Among 8 crystals that contain fluorine, we look for one that reaches a maximum zone-centre phonon frequency without LO shift of 228.64 cm⁻¹, within 20.00 cm⁻¹, calculating each candidate with vdW-DF-C09 in SIESTA 5.4.2. Earlier calculations provide the following values of the mean nearest-neighbour distance for the candidates.

| candidate | structure | mean nearest-neighbour distance (Å) |
|---|---|---|
| HfNF | half-Heusler | 2.22 |
| FeCoF4 | Cmmm | 1.99 |
| CaSiF6 | Fm-3m | 1.78 |
| NaBrF6 | R-3 | 2.02 |
| Cs2BrF | P4/mbm | 3.03 |
| InOF | Fddd | 2.16 |
| Cs2ClF | P4/mbm | 3.00 |
| YH2F | P4/mmm | 2.13 |

The choice follows a trend from earlier results for crystals that contain fluorine: those with a larger mean nearest-neighbour distance mostly have a lower maximum zone-centre phonon frequency without LO shift.

1. A first calculation for NaBrF6 yields 535.59 cm⁻¹.
2. The result lies above the target. We therefore turn to HfNF, whose mean nearest-neighbour distance of 2.22 Å is larger, and obtain 538.37 cm⁻¹.
3. Against the rule of thumb, HfNF takes us further from the target. The mean nearest-neighbour distance does not decide the outcome alone. A larger mean nearest-neighbour distance should bring the value down, so we try Cs2ClF (3.00 Å) and find 236.03 cm⁻¹.

This value meets the target of 228.64 cm⁻¹, so the search has found its crystal.